For Al3Ga5N8 (Cm), we vary the strain along [001] under uniaxial stress until the volume per atom matches 11.26 Å³ within 0.01 Å³. All runs use SevenNet-l3i5 in SevenNet. The available settings are limited to -1.5, -0.75, 0, +0.75 and +1.5 %.

Our starting point is 0 %, with a result of 11.31 Å³. So far the result is too high. From physics, stretching a crystal usually gives it more volume. This points to -0.75 %, and the run gives 11.26 Å³. This satisfies the tolerance, and the search concludes.